The question is which of 15 sheets that contain iodine has an ionisation energy of 6.2 eV, within 0.1 eV. I answer it by calculating the candidates one after another with HSE06 in VASP 6.6.1. The crystal structures used here had already been relaxed with PBE+D3(BJ) before I ran these calculations.

Here are the known values of the band gap for the candidates, taken from earlier calculations.

```
candidate                 form  band gap (eV)
PbI2              single layer           3.34
CdI2                  3 layers           3.28
SbI3              single layer           2.77
BiSbI6            single layer           2.92
MgI2       parallel, I over Mg           4.39
SrIF              single layer           5.68
CuI                   2 layers           3.08
BiI3              single layer           3.31
AgI                   3 layers           2.53
AlCuI4                3 layers           1.48
LaIO                  2 layers           4.67
NbIBrO                2 layers           1.82
InAgI4                2 layers           1.46
Cd2AsI            single layer           1.07
CdPbI4            single layer           3.17
```

For sheets that contain iodine, the ionisation energy is mostly higher where the band gap is larger, according to earlier results. This guided my choice.

1. First I calculated SrIF, and the ionisation energy is 7.4 eV.
2. Above target, so the next candidate is BiI3, with a smaller band gap of 3.31 eV. It gives 7.1 eV.
3. Since the result is too high, I moved to NbIBrO, whose band gap is smaller at 1.82 eV. The result is 6.0 eV.
4. From a linear estimate over the last two runs, the band gap should be about 2.09 eV. The closest remaining candidate is AgI at 2.53 eV, which gives 6.1 eV.

I therefore ended the search here, since this is the crystal I set out to find.